### Finding the volume per atom that gives Tc (bcc) a chosen pressure

The question here is which volume per atom sets the pressure of Tc (bcc) to -0.3 GPa, within 0.7 GPa, and we answer it with PBE calculations in the unnamed plane-wave code. The available settings are 14.287, 14.614, 14.943 and 14.953 Å³, and no others.

A first calculation at 14.287 Å³ gives 7.0 GPa.

The current result is too high. It is known that a smaller volume means a higher pressure. The search accordingly steps to 14.943 Å³, where the value becomes -6.3 GPa.

A straight line through the last two runs reaches the target at about 14.647 Å³. The nearest available setting is 14.614 Å³, and it gives 0.0 GPa.

The value falls within the tolerance, and the search concludes here.